Finding the pressure that gives LiAl (Fd-3m) the wanted lattice parameter a

The question is at which pressure the lattice parameter a of LiAl (Fd-3m) reaches 6.085 Å, within 0.010 Å. We answer it with r2SCAN calculations in VASP 6.6.1. Runs exist for 0, 2.5, 5 and 7.5 GPa. Those are the only settings we can pick from.

Our first setting is 0 GPa, and it gives 6.329 Å.
The current value is too high. It is known that pressure usually shortens the lattice parameters. Following that, the next setting is 5 GPa, with a result of 6.155 Å.
If we draw a straight line through the last two runs, it reaches the target at about 7.0 GPa. The nearest setting we can use is 7.5 GPa, and that gives 6.086 Å.
That meets the target of 6.085 Å within the tolerance. The search took three runs in total.